The strain along a shortest lattice vector under uniaxial stress at which the mean nearest-neighbour distance of MoSeS (single layer) reaches 2.4519 Å, within 0.0005 Å, is sought here by calculations with PBE in VASP 6.6.1. The settings considered here are restricted to 0, +1.2, +2.4 and +3.6 %.

The first run, at 0 %, yields 2.4588 Å. The first calculation used the setting at one end of the range and gave a value above the target. The search was accordingly restricted to the remaining side, where +1.2 % yielded 2.4553 Å. A straight line through the last two runs reaches the target at about +2.4 %. The nearest available setting, +2.4 %, gives 2.4518 Å. The search ends at +2.4 %, which gives 2.4518 Å and satisfies the target, after three runs.